Using HSE06@PBE in GPAW 26.7.0, we search for the strain along [1-100] under uniaxial stress that gives PbSb2O6 (P-31m) a minimum direct gap of 3.451 eV, within 0.004 eV. The crystal structures had been relaxed with PBEsol before these calculations. Calculations were possible only at -0.75, 0, +0.75 and +1.5 %.

The search begins at 0 %, with a result of 3.479 eV.

That is too high, and one run does not tell us which way to go, so a second run follows at +1.5 %. It gives 3.418 eV.

From the last two runs, a linear estimate gives about +0.69 %. We take the nearest available setting, +0.75 %, and obtain 3.450 eV.

The result is within the tolerance, so the search is complete after three runs in total.

Below is the full list of runs from this part of the work, in chronological order.

| strain (%) | minimum direct gap (eV) |
|---|---|
| 0 | 3.479 |
| 1.5 | 3.418 |
| 0.75 | 3.450 |